Which of 9 crystals that contain indium has a bulk modulus of 174.09 GPa, within 5.00 GPa? We calculate the bulk modulus for one candidate at a time, using r2SCAN in the unnamed code. For each candidate, the mean nearest-neighbour distance is already known from earlier calculations. The table shows these values.

| candidate | structure | mean nearest-neighbour distance (Å) |
|---|---|---|
| GaIn3Sb2As2 | P-4m2 | 2.66 |
| InSe | rock salt | 2.93 |
| ScInN2 | Cm | 2.12 |
| AlGaInN3 | P6_3mc | 1.94 |
| TiInN2 | P4/mmm | 2.21 |
| ZnIn2 | fluorite | 2.83 |
| ScAlIn2O6 | P-6m2 | 2.00 |
| BaInBO3F2 | P-62c | 1.84 |
| In6Sb3AsP2 | P31m | 2.65 |

Among crystals that contain indium, a larger mean nearest-neighbour distance mostly goes with a lower bulk modulus. This is known from earlier results. It guided my choice.

Our first candidate is In6Sb3AsP2, with a calculated bulk modulus of 51.23 GPa.

Since the result is too low, we look for a smaller mean nearest-neighbour distance. AlGaInN3 has 1.94 Å. Its result is 175.48 GPa.

That matches the target of 174.09 GPa within the tolerance. The search ends with this crystal.